## Screening crystals that contain germanium for a target minimum direct gap

Here is how I searched 12 crystals that contain germanium for a minimum direct gap of 3.94 eV, within 0.10 eV. The runs used PBE in GPAW, one candidate at a time. Below is what earlier calculations give for the formation energy of each candidate.

```
candidate    structure  formation energy (eV/atom)
Si2GeSnO8         Cmmm                     -1.9844
GeTe4C              C2                      0.5062
SiGeO4           I-4m2                     -1.9872
Rb2Ge2I3Cl3       Pmmm                     -1.0960
SiGeO4           P-6m2                     -2.0394
WGeO5             I4mm                     -1.7053
GeSnO4            Pmmm                     -1.5456
SiGe5N8           R-3m                     -0.0741
GeSnTeSe          P4mm                     -0.2460
Ge3As4           P-43m                     -0.0007
Ge3Sn2Te5         C2/m                     -0.1492
GeSnTeSe            P1                     -0.2314
```

For crystals that contain germanium, earlier results show a clear trend. A higher formation energy usually means a smaller minimum direct gap. So I picked candidates with that in mind.

First up was Ge3As4. The result was 0.29 eV. The result was below the target. So I went to a lower formation energy and chose SiGeO4 (P-6m2) (-2.0394 eV/atom). That gave 3.96 eV. This one fits, so I stopped here.